## A survey of crystals that contain titanium in search of a wanted volume per atom

The task is to pick, from 8 crystals that contain titanium, a crystal with a volume per atom of 20.41 Å³ within 0.40 Å³. We calculate the volume per atom with revPBE+D4 in VASP, one candidate at a time. The following table gives the known mean atomic mass for every candidate.

| candidate | mean atomic mass (u) |
|---|---|
| TiB2 (P6/mmm) | 23.2 |
| TiO2 (I4_1/amd) | 26.6 |
| TiC (rock salt) | 29.9 |
| TiSi2 (Fddd) | 34.7 |
| TiSe2 (CdI2 type) | 68.6 |
| TiC (WC type) | 29.9 |
| TiTe2 (CdI2 type) | 101.0 |
| BaTiO3 (P4mm) | 46.6 |

The choice is guided by a trend seen in earlier results for crystals that contain titanium: a higher mean atomic mass mostly comes with a larger volume per atom.

Starting with BaTiO3, we obtain 13.26 Å³. Since the result is too low, we move to TiSe2, whose mean atomic mass of 68.6 u is higher. Its result is 20.69 Å³. This crystal is the one we were looking for, found after two runs.